Calculations with MACE-MPA-0 in MACE are used to locate the pressure at which La2ZnNiSb4 (P-4m2) has a density of 7.67 g/cm³, within 0.04 g/cm³. Calculations are available only at 0, 2, 4 and 8 GPa.

At 0 GPa, the starting point, the value is 7.27 g/cm³. It is known that pressure raises the density. Given a result that is too low, the search continued with 2 GPa, which gave 7.49 g/cm³.

A straight line through the previous two results crosses the target at about 3.6 GPa. Taking the nearest available setting, 4 GPa, yields 7.69 g/cm³. At 4 GPa, the value is 7.69 g/cm³, within the tolerance of the target. This completes the search after three runs.